# Finding a crystal with a chosen Debye temperature among crystals of four elements

This section records a search among 14 crystals of four elements for one with a Debye temperature of 261.72 K, with a tolerance of 10.00 K. Candidates are calculated one after another with PBEsol using GPAW 26.7.0.

Values of the volume per atom for all candidates, obtained in earlier calculations, are collected in the table below.

| candidate | volume per atom (Å³) |
|---|---|
| WMoPb2O8 (I-4) | 14.677 |
| Zn4TeSe2S (Pm) | 22.801 |
| BaSrHf2O6 (Fm-3m) | 14.216 |
| Mg2ZnCdTe4 (P-4m2) | 32.022 |
| LuInCuAu (F-43m) | 18.394 |
| Rb2KNaS6 (Cm) | 26.203 |
| Ba2WTeO8 (I-4) | 16.632 |
| Ba2TiPbO6 (Fm-3m) | 14.000 |
| Mg2CdTe2Se (P3m1) | 31.011 |
| CdGeH2O4 (Pm) | 8.917 |
| AlInSbAs (P3m1) | 28.485 |
| Cs2CdPbBr6 (Fm-3m) | 36.390 |
| Al3SbAsP (P3m1) | 24.016 |
| CsSnI2Cl (Pmmm) | 40.634 |

The choice is guided by earlier results for crystals of four elements: within that group, those with a larger volume per atom mostly show a lower Debye temperature.

The first calculation, for Rb2KNaS6, yields 208.48 K. Too low, so the search moves to a smaller volume per atom. Zn4TeSe2S, at 22.801 Å³, yields 269.59 K. This is the crystal sought, as its value is close enough to 261.72 K.